The task: find, among 11 crystals of three elements, a crystal whose band gap is 4.256 eV, within 0.200 eV. Each candidate gets its own DD-PBE0 calculation in the unnamed code. The structures come from an earlier relaxation with r2SCAN.

For each candidate, the table gives the known mean atomic mass.

<table>
<tr><th>candidate</th><th>mean atomic mass (u)</th></tr>
<tr><td>YCuO2 (P6_3/mmc)</td><td>46</td></tr>
<tr><td>ScCuS2 (I-42d)</td><td>43</td></tr>
<tr><td>LiAlS2 (I-42d)</td><td>25</td></tr>
<tr><td>NbAlO4 (C2/m)</td><td>31</td></tr>
<tr><td>HfSiO4 (I4_1/amd)</td><td>45</td></tr>
<tr><td>HfRhSb (half-Heusler)</td><td>134</td></tr>
<tr><td>Ge2N2O (Cmc2_1)</td><td>38</td></tr>
<tr><td>Mg3SeS2 (Cmcm)</td><td>36</td></tr>
<tr><td>AlAgS2 (I-42d)</td><td>50</td></tr>
<tr><td>YNbO4 (C2/m)</td><td>41</td></tr>
<tr><td>AlGaTe5 (I-4)</td><td>105</td></tr>
</table>

Among crystals of three elements, a higher mean atomic mass mostly goes with a smaller band gap, according to earlier results. This guides our next pick. Our first choice, LiAlS2, yields 5.292 eV. We need a lower value, so we choose YNbO4, with a higher mean atomic mass of 41 u. Its result is 5.643 eV. YNbO4 goes the wrong way. The rule of thumb fails here, and other factors besides the mean atomic mass matter. Since the value lies above the target, we move to a higher mean atomic mass and take AlAgS2, at 50 u. It yields 3.386 eV. Joining the last two results with a straight line, we expect the target near a mean atomic mass of 47 u. The nearest candidate left is YCuO2, with 46 u. It yields 4.393 eV. The result lies within the tolerance of the target, which makes this the crystal we seek.